The aim is to determine the share of Na replaced by Li for which NaYS2 (R-3m) attains a maximum zone-centre vibration frequency of 274 cm⁻¹, within a tolerance of 1 cm⁻¹. The calculations are carried out in VASP 6.6.1 with PBEsol. Calculations are available only at the following settings: 0, 33.3, 66.7 and 100 %.

At 33.3 %, the initial calculation yields 278 cm⁻¹. Being too high, this value calls for a second run, since the direction cannot be inferred from one point. At 66.7 % the result is 291 cm⁻¹. Since the value moved away from the target, the next setting, 0 %, is chosen on the other side. The result is 272 cm⁻¹. No available setting meets the tolerance. The target of 274 cm⁻¹ lies between the results for the neighbouring settings 0 % and 33.3 %, but neither is close enough. The closer of the two is 0 %, with 272 cm⁻¹. Linear interpolation between the two results reaches the target at about 11 %.